Which of these 8 crystals of space group I-42m that contain tellurium has a band gap of 0.924 eV, within 0.030 eV? I calculate the band gap one candidate at a time, with PBE in Quantum ESPRESSO 7.5.

The formation energy of every candidate is already known from earlier calculations. I list them here.

```
candidate   formation energy (eV/atom)
NaMn2InTe4                     -0.3606
Mn2InCuTe4                     -0.2076
LiMn2InTe4                     -0.3973
TiTl2CdTe4                     -0.4430
Tl2CdGeTe4                     -0.2683
Mg4TeSe2S                      -1.1871
Tl2CdSnTe4                     -0.3070
Zn4TeSe2S                      -0.6512
```

I rely on a trend seen in earlier results for crystals of space group I-42m that contain tellurium: a higher formation energy usually means a smaller band gap.

1. NaMn2InTe4 comes first. It gives 1.093 eV.
2. That is above the target. Next is Tl2CdGeTe4, with a higher formation energy of -0.2683 eV/atom. Result: 0.389 eV.
3. Linear estimate: the target lies near a formation energy of -0.3384 eV/atom. The closest remaining candidate is Tl2CdSnTe4 (-0.3070 eV/atom), which gives 0.396 eV.

I made three runs in total and found nothing. Judging by those results and the search rule, the wanted formation energy lies between -0.3606 eV/atom and -0.3070 eV/atom. I have no untried candidate there. The closest I got was 1.093 eV, for NaMn2InTe4.